## The strain along [010] under uniaxial stress that gives W2MoSi4Ge2 (Cm) a chosen mean nearest-neighbour distance

The question here is at which strain along [010] under uniaxial stress the mean nearest-neighbour distance of W2MoSi4Ge2 (Cm) reaches 2.5969 Å, within 0.0010 Å. It is answered with PBEsol calculations in the unnamed plane-wave code. For this question the available runs cover -4.5, -3, -1.5 and 0 % only.

A first calculation at 0 % returns 2.6033 Å.

So far the result is too high. It is known that stretching a crystal usually moves its atoms apart, so -1.5 % is the natural next step, and it gives 2.5966 Å.

The result lies within the allowed deviation from the target, so the search ends after two runs.